### Films that contain oxygen: identification of a crystal with a specified electron affinity

One candidate at a time, PBEsol calculations in GPAW are used to find which of 13 films that contain oxygen reaches an electron affinity of 1.19 eV, to within 0.20 eV. Values of band gap for the candidates are known from earlier calculations and are given in the following table.

```
candidate        crystal structure                    film  band gap (eV)
Cu4SeO(110)                  P-43m                  13.2 Å           0.37
SrO(001)                 rock salt                  15.4 Å           2.61
LaLuO3(11-20)                 P3m1                   5.6 Å           2.51
ScNbO4(100)                 Pmn2_1                   5.1 Å           3.16
TiO2(001)                     C2/m                  18.8 Å           2.54
Pb2O3(010)                    Cmcm                   5.5 Å           1.64
GeSnO4(001)                 P2_1/c                  10.2 Å           0.98
Zn2Te3O8(001)                 C2/c                  11.5 Å           3.26
MgGeO3(0001)                   R-3                   4.6 Å           3.37
In2O3(010)                    Pbcn                  11.1 Å           0.34
La2SeO2(11-20)               P-3m1                   8.1 Å           2.16
Ge2SnO6(001)                  C2/c                   8.0 Å           1.06
Hf2Ti2SeO7(100)                  –  8 Å, Se at the surface           2.59
```

Earlier results for films that contain oxygen show that those with a larger band gap mostly have a smaller electron affinity. This trend, which holds for films that contain oxygen, was used to guide the choice. The search begins with Cu4SeO(110), which gives 4.77 eV. Above target, hence a candidate with a larger band gap: LaLuO3(11-20) (band gap 2.51 eV) gives 1.45 eV. By the linear estimate, the band gap should be about 2.68 eV. Nearest among the remaining crystals: SrO(001), 2.61 eV, giving 1.05 eV. The crystal sought is therefore this one. No further candidates were examined.